The task is to find the biaxial strain in the (0001) plane giving LaYO3 (P3m1) a density of 6.332 g/cm³, to within 0.010 g/cm³. Runs are done with rev-vdW-DF2 in VASP 6.6.1. The available settings are limited to -3.6, -2.4, -1.2 and 0 %.

The first result, at 0 %, is 6.136 g/cm³. It is known that stretching a crystal usually lowers its density. With the value too low, the next setting is -1.2 %, and it gives 6.199 g/cm³. A straight line through the last two results meets the target at about -3.7 %, so we run at the nearest available setting, -3.6 %, and get 6.337 g/cm³. This is close enough to the target, and the search ends after three runs.